A substitution energy of 4.696 eV, with a tolerance of 0.200 eV, is to be found among 8 point defects in crystals that contain silicon. Each candidate is calculated separately with PBEsol in SIESTA 5.4.2. Values of change in volume per atom known from earlier calculations are listed below for each candidate:

| candidate | crystal structure | defect | change in volume (%) |
|---|---|---|---|
| Si3Bi2O9 | P6_3/m | Se-doped, cell of 28 atoms | 7.64 |
| ZnSiN2 | R3m | Ga-doped, −1.6% biaxial strain in the (0001) plane, cell of 28 atoms | 0.59 |
| VCoSi | I-4m2 | Nb-doped, −1% biaxial strain in the (001) plane, cell of 24 atoms | 0.98 |
| LaFeSi | P4/nmm | Co-doped, cell of 24 atoms | -0.11 |
| BaSrSi4 | P2/m | La-doped, cell of 24 atoms | -2.72 |
| SiO2 | P6_322 | H-doped, cell of 36 atoms | 1.30 |
| BaSi2 | CdI2 type | K-doped, cell of 27 atoms | 0.15 |
| KLaSiS4 | P2_1/m | Ba-doped, cell of 28 atoms | 1.08 |

Among point defects in crystals that contain silicon, change in volume per atom and substitution energy mostly rise together according to earlier results. This trend was used to pick the next candidate.

A first calculation for K-doped BaSi2 yields 1.524 eV. To bring the result up, Ba-doped KLaSiS4 was tried, having a larger change in volume per atom of 1.08 %. It gives 1.647 eV. The value is too low. A candidate with a larger change in volume per atom, Se-doped Si3Bi2O9 at 7.64 %, was calculated next and yields 4.737 eV. The result lies within tolerance, so this is the crystal being searched for.